Our goal is a bulk modulus of 67.51 GPa, within 4.00 GPa, among 11 crystals with the zinc-blende structure. We run PBEsol+D3 in SIESTA on one candidate at a time. Here are the volumes per atom of the candidates, all from earlier calculations.

\begin{tabular}{lr}
\hline
candidate & volume per atom (Å³) \\
\hline
AlP & 20.5 \\
CdO & 16.2 \\
GaN & 11.4 \\
BP & 11.7 \\
GaAs & 22.7 \\
MgO & 12.1 \\
InN & 15.7 \\
InP & 25.4 \\
AlN & 10.4 \\
ZnO & 11.7 \\
GaP & 20.2 \\
\hline
\end{tabular}

Within crystals with the zinc-blende structure, earlier results link the two properties. Crystals with a larger volume per atom mostly have a lower bulk modulus, and we pick the next candidate with this in mind. The search begins with InN. Its bulk modulus is 128.48 GPa. We are above the target. The next crystal, GaAs, has a larger volume per atom (22.7 Å³) and gives 71.44 GPa. With this result, the crystal we were after has been found.